The task is to pick, from 10 crystals that contain silicon, one with a maximum zone-centre phonon frequency without LO shift of 908.56 cm⁻¹, allowing 30.00 cm⁻¹ either way. The maximum zone-centre phonon frequency without LO shift of each candidate is calculated with r2SCAN in the unnamed code, one at a time.

We begin with what earlier calculations tell us: the mean nearest-neighbour distance of every candidate, shown in the table below.

| candidate | structure | mean nearest-neighbour distance (Å) |
|---|---|---|
| Pt2Si3 | P-3m1 | 2.463 |
| NaSiSn | P4/nmm | 2.861 |
| Li2CdSiS4 | I-4 | 2.265 |
| SiC2 | P3m1 | 1.720 |
| SiO2 | P6_522 | 1.603 |
| FeSi | P2_13 | 2.254 |
| Lu2Si3N4O3 | P-42_1m | 1.780 |
| Cd2Si2AsP3 | C2 | 2.345 |
| HfTiSi2S8 | I-4m2 | 2.194 |
| SiGe3 | P3m1 | 2.419 |

A useful guide here comes from earlier results for crystals that contain silicon. In these, a larger mean nearest-neighbour distance is mostly found together with a lower maximum zone-centre phonon frequency without LO shift, and we chose candidates accordingly.

Our first choice is SiO2, with a calculated maximum zone-centre phonon frequency without LO shift of 1262.80 cm⁻¹. This is too high, so we next take a crystal with a larger mean nearest-neighbour distance: HfTiSi2S8, whose mean nearest-neighbour distance is 2.194 Å. It gives 602.61 cm⁻¹. Drawing a straight line through the last two results, we expect the target near a mean nearest-neighbour distance of 1.920 Å. The closest remaining candidate is Lu2Si3N4O3 (1.780 Å), which yields 1089.52 cm⁻¹. In all, three runs were made. Read together with the rule behind the search, their results put the mean nearest-neighbour distance of the wanted crystal between 1.780 Å and 2.194 Å. No remaining candidate has a mean nearest-neighbour distance in that range, so the search ends without a result. The closest was Lu2Si3N4O3, at 1089.52 cm⁻¹.